**Films that contain silicon: finding a crystal by its work function**

Task: pick out, from 9 films that contain silicon, one with a work function of 5.0 eV (within 0.1 eV). The work function comes from PBE runs in VASP 6.6.1, one crystal per run.

The table shows the mean nearest-neighbour distance for every candidate, taken from earlier calculations.

```
candidate,crystal structure,film,mean nearest-neighbour distance (Å)
VMnNi4Si2(110),–,"8 Å, V at the surface",2.424
CoPtSi2(001),P2_1,9.6 Å,2.351
Si4SnC(11-20),–,"7 Å, Sn at the surface",2.158
ZrTa2Si6(001),C222,13.4 Å,2.596
EuCo2Si2(101),I4/mmm,3.6 Å,2.353
TiIrSi2(100),Pmn2_1,3.9 Å,2.461
CaSi(001),Cmcm,5.8 Å,2.745
Si2Ge3Pb(100),I-4m2,4.1 Å,2.546
NiPdRuSi6(100),I4mm,7.8 Å,2.370
```

Earlier work on films that contain silicon helps here. In those crystals, the work function mostly falls as the mean nearest-neighbour distance rises. So we pick candidates accordingly.

First up is NiPdRuSi6(100), with a result of 4.8 eV.

That is too low. So we pick a crystal with a smaller mean nearest-neighbour distance: CoPtSi2(001), whose mean nearest-neighbour distance is 2.351 Å. It gives 5.0 eV.

So this crystal is the one sought. We stop here.